## Finding the pressure that gives CeO2 (fluorite) a chosen minimum direct gap

Our goal: tune the pressure until the minimum direct gap of CeO2 (fluorite) comes to 2.20 eV, to within 0.01 eV. Each run is an LDA calculation done in GPAW. The list of possible settings is short: 0, 2.5, 5 and 10 GPa. Nothing outside that list can be run.

A first run at 0 GPa gives 2.07 eV.

Since the first run sat at one end of the range and its value was already too low, there is only one direction left to go. So we move to 2.5 GPa, which gives 2.11 eV.

The linear estimate from the last two runs is about 8.1 GPa. We take 10 GPa, the nearest setting we have, which gives 2.20 eV.

That is within the tolerance, and the search stops after three runs.